For WSi2 (I4/mmm), which share of Si replaced by Ge gives a lattice parameter a of 4.657 Å? A result within 0.006 Å counts. We find out with PBEsol in the unnamed plane-wave code. Keep the available settings in mind. They are 0, 12.5, 62.5, 87.5 and 100 %, and nothing in between.

The first run, at 0 %, gives 4.530 Å. Since the first setting was at the end of the list and gave a value that is too low, the remaining settings all lie on one side. We take 62.5 %. The result is 4.623 Å. Using a straight line through the last two runs, we expect the target near 85 %. The closest setting is 87.5 %, and it gives 4.658 Å. That falls within the tolerance. We are done after three runs.